Candidate by candidate, LAK calculations in VASP 6.6.1 test 11 crystals of space group Immm for a band gap within 0.100 eV of 4.733 eV. From earlier calculations, the mean nearest-neighbour distance of each candidate is known. The values are as follows.

```
candidate  mean nearest-neighbour distance (Å)
HfSiGe2O8                                1.853
HfSi2SnO8                                1.842
VMo3                                     2.728
Si3SnO8                                  1.801
Sr2PdO3                                  2.199
Mg3Te2Se                                 2.852
WMo3                                     2.770
Zr2NbO6                                  2.210
Y2ScN3                                   2.366
CuBiO2                                   1.937
NbMo3                                    2.782
```

Earlier data on crystals of space group Immm suggest that the mean nearest-neighbour distance and the band gap move apart: a larger mean nearest-neighbour distance mostly comes with a smaller band gap. The choice of candidates follows this. We begin with HfSi2SnO8, which gives 3.602 eV. To raise the value, we try Si3SnO8, with a mean nearest-neighbour distance of 1.801 Å, which is smaller. It returns 4.724 eV. This crystal fits the target, and the search finishes after two runs.